# Searching crystals of space group I4/mmm that contain thallium for a chosen formation energy

This part looks for a crystal among 10 crystals of space group I4/mmm that contain thallium whose formation energy is 0.35 eV/atom, with a tolerance of 0.04 eV/atom. Candidates are calculated one after the other with PBE, using VASP 6.6.1. From previous calculations, the volume per atom is known for all of the candidates. These values are collected in the table.

```json
[
  {"candidate": "La2Tl10Fe", "volume per atom (Å³)": 32.1},
  {"candidate": "Ba2Tl2CuO6", "volume per atom (Å³)": 16.5},
  {"candidate": "TlCo2S2", "volume per atom (Å³)": 18.2},
  {"candidate": "Sc6Tl16Co7", "volume per atom (Å³)": 20.9},
  {"candidate": "TlNi2Se2", "volume per atom (Å³)": 20.6},
  {"candidate": "ErCr4Tl8", "volume per atom (Å³)": 24.0},
  {"candidate": "TlNi2S2", "volume per atom (Å³)": 18.7},
  {"candidate": "Tl2CuPb2O6", "volume per atom (Å³)": 15.5},
  {"candidate": "YV4Tl8", "volume per atom (Å³)": 22.9},
  {"candidate": "TlCu2S2", "volume per atom (Å³)": 19.8}
]
```

Among crystals of space group I4/mmm that contain thallium, a larger volume per atom has mostly been found together with a higher formation energy in earlier results, so this helped decide which candidate to try next.

Starting with TlNi2Se2, the formation energy comes out as -0.27 eV/atom. This is too low, so the next candidate has a larger volume per atom: ErCr4Tl8, with 24.0 Å³. It gives 0.41 eV/atom. A straight line through the two latest results points to a volume per atom near 23.7 Å³. The remaining candidate closest to this is YV4Tl8 (22.9 Å³). The calculation yields 0.34 eV/atom. With this value inside the tolerance, this crystal is the one that was looked for.